At which strain along [001] under uniaxial stress does the density of HfTi2Nb3N6 (C2/m) come to 8.635 g/cm³, within 0.007 g/cm³? This is answered with PBEsol in the unnamed plane-wave code. The calculations cover only the settings -2, -1, 0, +1 and +2 %.

A first run is made at 0 %. The result is 8.568 g/cm³. The result so far is too low. Since stretching a crystal usually lowers its density, the next setting is −2 %. It gives 8.637 g/cm³. The result is close enough to the target. The search took two runs.